The aim is to find the biaxial strain in the (0001) plane at which GaInSb2 (R3m) has a maximum zone-centre phonon frequency without LO shift of 200 cm⁻¹, within 1 cm⁻¹. Method: PBEsol in VASP. Calculations can be done at -1.5, -0.75, 0, +0.75 and +1.5 % and at no other setting.

A run at 0 % yields 205 cm⁻¹.

Too high. One point gives no direction, so the next run is at +1.5 %, with 200 cm⁻¹. The result lies within the tolerance, so no further run is needed.